This section identifies which of 14 crystals that contain nickel has a Debye temperature of 501.2 K, within 10.0 K. The Debye temperature is calculated for one candidate at a time with MACE-MPA-0 in MACE. The table below lists the volume per atom of each candidate, taken from earlier calculations.

| candidate | structure | volume per atom (Å³) |
|---|---|---|
| Ni2PdSn4 | P1 | 19.308 |
| Fe6CoNiB8 | C2 | 7.792 |
| Co2NiRu | R3m | 11.911 |
| Co2Ni | CdI2 type | 10.942 |
| Y2Fe2Ni6CuPt | P-6m2 | 14.560 |
| HfV2NiSi4 | Pm | 13.705 |
| V7Ni | I4/mmm | 13.036 |
| NiRuMo | C2/m | 13.482 |
| Ni3Sn2Sb2 | Cm | 18.581 |
| Ni3Ag2Sn2 | Cm | 17.205 |
| CoNiRu | Pmm2 | 12.146 |
| In3NiAg | P3m1 | 20.647 |
| In2Ni | I4/mcm | 18.888 |
| Al3NiCuRh | Amm2 | 13.302 |

The choice of candidates rests on a trend seen in earlier results for crystals that contain nickel, where a larger volume per atom mostly comes with a lower Debye temperature. The initial calculation, for Al3NiCuRh, yields 422.8 K. Since the result is too low, Co2Ni is chosen next for its smaller volume per atom (10.942 Å³). Its calculation yields 513.2 K. By a linear estimate, the target corresponds to a volume per atom of about 11.255 Å³. Co2NiRu, whose volume per atom of 11.911 Å³ is nearest among the remaining candidates, yields 508.2 K. This crystal is therefore the one sought, and the search ends.